Hunting for a particular shear modulus among crystals of three elements

Among 10 crystals of three elements, is there one whose shear modulus comes to 14.79 GPa, within 1.00 GPa? The shear modulus of each candidate is worked out in turn, using PBE+D3(BJ) in GPAW. The table that follows sets out the volume per atom for each candidate, taken from earlier calculations.

```
candidate	structure	volume per atom (Å³)
NiICl	R3m	23.9
MoTeS	P6_3mc	20.2
MoTeSe	Pm	22.2
Al2TeSe	P-6m2	27.4
ScInO3	P3m1	12.9
ZrSnSe4	P-3m1	24.9
Ni2TeSe	P4mm	18.0
In2SeS	P-3m1	27.6
GaCuS2	P4/mmm	15.5
TiPbI6	R3	38.3
```

For crystals of three elements, past results indicate that the volume per atom and the shear modulus tend to move in opposite directions. A larger volume per atom therefore points to a lower shear modulus, which informs the next choice.

Beginning with ScInO3, we obtain a shear modulus of 30.01 GPa. Too high, so we turn to a larger volume per atom, choosing MoTeS (20.2 Å³), which gives 46.02 GPa. MoTeS goes the wrong way, which shows that the volume per atom alone does not decide the outcome. The search continues. To bring the value down, the next choice has a larger volume per atom: TiPbI6, at 38.3 Å³, giving 7.47 GPa. To bring the value up, the next choice has a smaller volume per atom: In2SeS, at 27.6 Å³, giving 15.76 GPa. That settles it: this is the crystal that meets the target of 14.79 GPa.